## Tuning the volume per atom of AlCu3 (Fm-3m) by biaxial strain in the (001) plane

The aim here is to find the biaxial strain in the (001) plane at which AlCu3 (Fm-3m) has a volume per atom of 12.492 Å³, to within 0.005 Å³. The runs were done with PET-OMat-S in UPET. Calculations are available only at the following settings: 0, +0.8, +1.6 and +2.4 %.

The first run, at 0 %, gives 12.387 Å³. The value so far is too low. Since stretching a crystal usually gives it more volume, the next setting to try is +1.6 %, which gives 12.444 Å³.

From the last two runs, a linear estimate places the target at about +2.95 %. At +2.4 %, the closest available setting, the result is 12.490 Å³. This is within the tolerance of the target, so the search stops here after three runs.